# Search for the pressure at which HfZn2SnO6 (R3) reaches a given density

At which pressure does the density of HfZn2SnO6 (R3) reach 7.64 g/cm³, within 0.03 g/cm³? Calculations with MACE-MPA-0+D3(BJ) in MACE 0.3.16 answer this. Only the settings 0, 4, 8 and 16 GPa are available for runs.

At 0 GPa, the first calculation gives 7.48 g/cm³. It is known that pressure raises the density. As the value so far is too low, 4 GPa is chosen next and yields 7.66 g/cm³. That is close enough to 7.64 g/cm³, and no further runs are made. An exact value of 7.64 g/cm³ would lie at about 3.56 GPa, by interpolation.